This section describes a search among 8 films with (11-20) faces for one whose ionisation energy equals 5.500 eV, within 0.040 eV. Each candidate is calculated individually with r2SCAN+D3(BJ) in the unnamed plane-wave code. The atomic positions and cell parameters were fixed at the result of a preceding relaxation with PBE.

Values of the band gap from earlier calculations are available for each candidate and are shown in the table below.

\begin{tabular}{lrrr}
\hline
candidate & crystal structure & film & band gap (eV) \\
\hline
AlGaIn2N4(11-20) & P3m1 & 8.4 Å & 1.097 \\
GaInAsN(11-20) & R3m & 5.6 Å & 0.298 \\
In4CdAs4S(11-20) & R3m & 6.5 Å & 0.964 \\
Zn2Cd2Te3Se(11-20) & R3m & 11.1 Å & 1.673 \\
ZnHg4S5(11-20) & R3m & 8.3 Å & 1.180 \\
Zn3CdO4(11-20) & P3m1 & 6.7 Å & 1.443 \\
Ga4SbAsP2(11-20) & R3m & 10.2 Å & 0.917 \\
GdYSb2(11-20) & R-3m & 4.4 Å & 0.738 \\
\hline
\end{tabular}

The selection of candidates is guided by earlier results for films with (11-20) faces, in which a larger band gap mostly goes with a higher ionisation energy. Zn3CdO4(11-20) is taken as the first candidate. The calculated ionisation energy is 6.120 eV. This is too high, so a crystal with a smaller band gap is chosen next: In4CdAs4S(11-20), with a band gap of 0.964 eV. It gives 5.249 eV. The straight line through the two latest results reaches the target at a band gap near 1.102 eV. AlGaIn2N4(11-20), whose band gap of 1.097 eV is the closest among those left, gives 5.503 eV. This is the crystal that was sought, and the search concludes here.